Using PBE in GPAW, we calculate the mean nearest-neighbour distance of 11 crystals that contain indium one by one until one comes within 0.03 Å of 2.81 Å. Known mean atomic mass of the candidates:

| candidate | structure | mean atomic mass (u) |
|---|---|---|
| GaInAs2 | R3m | 83.6 |
| Lu2InNi2 | P4/mbm | 116.4 |
| AlIn3N4 | P-43m | 53.4 |
| In3Cu | P4/mmm | 102.0 |
| Rb2InAuI6 | Fm-3m | 124.4 |
| Zr2InAu2 | P4/mbm | 138.2 |
| GaInAsP | R3m | 72.6 |
| Sc3In | Cu3Au type | 62.4 |
| In4Se2SCl | Cm | 85.6 |
| InBi | NiAs type | 161.9 |
| In2CdSe4 | I-4 | 94.0 |

To choose among the candidates, we lean on earlier results for crystals that contain indium. In those, a higher mean atomic mass mostly came with a larger mean nearest-neighbour distance.

The first candidate, Rb2InAuI6, gives 3.22 Å. Too high, so the next candidate should have a lower mean atomic mass. We take In4Se2SCl (85.6 u) and get 2.79 Å. This is close enough to the target of 2.81 Å, so the search ends with this crystal after two runs.